This section asks which share of Zr replaced by Hf gives ZrSi (Cmcm) a volume per atom of 17.156 Å³, within 0.030 Å³. Each run is a PBE calculation in VASP. Runs can be carried out at 0, 12.5, 62.5, 87.5 and 100 % but not in between or beyond these settings.

The first run, at 62.5 %, gives 17.320 Å³. This is too high, and a single run does not show which way to go, so a second run follows at 0 %. It gives 17.716 Å³. From a linear estimate based on the last two runs, the target lies at about 88 %. Running at 87.5 %, the nearest available setting, yields 17.167 Å³. This is close enough to the target of 17.156 Å³, within the tolerance, and the search ends after three runs.

For reference, every run described above is collected in the following table, in the order it was carried out.

| share replaced (%) | volume per atom (Å³) |
|---|---|
| 62.5 | 17.320 |
| 0 | 17.716 |
| 87.5 | 17.167 |